I looked for the biaxial strain in the (0001) plane at which Al3Ga2BN6 (P31m) has a band gap of 5.04 eV, allowing 0.03 eV either way, and used HSE06@PBE in GPAW for every run. All structures come from an earlier relaxation with PBEsol, and I used them as they were. The available settings are -2, -1, 0, +1 and +2 %. No runs are possible between or beyond these values.

I started at +1 %, which gave 4.58 eV.

The value is too low, and one run alone does not show the direction. A second run at +2 % gave 4.35 eV.

A linear estimate from the last two runs points to about −1.0 %. I used −1 %, the closest available setting, and it gave 4.90 eV.

Following a straight line through the last two runs leads to about −1.8 %. The nearest available setting, −2 %, gave 5.02 eV.

Since this lies within the tolerance, no further runs were needed. The search took four runs in total.